The question is at which share of Co replaced by Pd the formation energy of TiV3Co4Si4 (Pm) reaches −0.648 eV/atom, within 0.001 eV/atom. I answered it with PBEsol calculations in VASP. The runs are limited to 0, 25, 50, 75 and 100 %.

At 25 %, the first result is −0.694 eV/atom.

The value is below the target. With a single run the direction is unclear, so I tried 50 %. That gives −0.673 eV/atom.

Drawing a straight line through the last two points puts the target near 80 %. The nearest setting I can use is 75 %. It gives −0.650 eV/atom.

The direction was right, the distance too short. The next run, at 100 %, gives −0.648 eV/atom.

This one is within the tolerance. The search is finished.

The table below lists every run in the order it was done.

| share replaced (%) | formation energy (eV/atom) |
|---|---|
| 25 | −0.694 |
| 50 | −0.673 |
| 75 | −0.650 |
| 100 | −0.648 |